### Ba2YCu3O7 (Pmmm): the strain along [100] under uniaxial stress that gives the wanted mean nearest-neighbour distance

The aim is a mean nearest-neighbour distance of 2.079 Å for Ba2YCu3O7 (Pmmm), within 0.001 Å. The strain along [100] under uniaxial stress required is searched for with PBEsol in VASP. No settings other than -1, 0, +1 and +2 % were considered in the runs.

A first run at 0 % gives 2.074 Å. It is known that stretching a crystal usually moves its atoms apart. As the current value is too low, +1 % is run next and gives 2.079 Å. This is within the tolerance, and the search is ended.